Among 15 crystals of space group R3m, we want one whose minimum direct gap comes to 0.451 eV, within 0.090 eV. Calculations run one candidate at a time with PBE0@PBE in GPAW 26.7.0. We took structures that had already been relaxed with rev-vdW-DF2. We already have the mean atomic mass for all candidates, as listed below.

\begin{tabular}{lr}
\hline
candidate & mean atomic mass (u) \\
\hline
BN & 12 \\
BiSbTe2Se & 133 \\
HfSeS & 97 \\
Ga2PI & 74 \\
WTe2 & 146 \\
Ga2BiBr & 107 \\
WSeS & 98 \\
Ga2PCl & 51 \\
Ga2AsBr & 74 \\
MgPbS2 & 74 \\
MoSe2 & 85 \\
WO2 & 72 \\
ZnSnTe2 & 110 \\
Ga2PBr & 63 \\
WS2 & 83 \\
\hline
\end{tabular}

For crystals of space group R3m, earlier calculations suggest that the mean atomic mass and the minimum direct gap tend to move in opposite directions: a higher mean atomic mass mostly means a smaller minimum direct gap. That guides which candidate to try.

1. The first candidate is Ga2AsBr, and its minimum direct gap comes out as 2.393 eV.
2. The result is too high, so the next mean atomic mass should be higher. ZnSnTe2 has 110 u. It gives 0.883 eV.
3. Being too high, this points towards a higher mean atomic mass. The candidate BiSbTe2Se, with a mean atomic mass of 133 u, gives 0.500 eV.

So this is the one, and no further candidates need checking.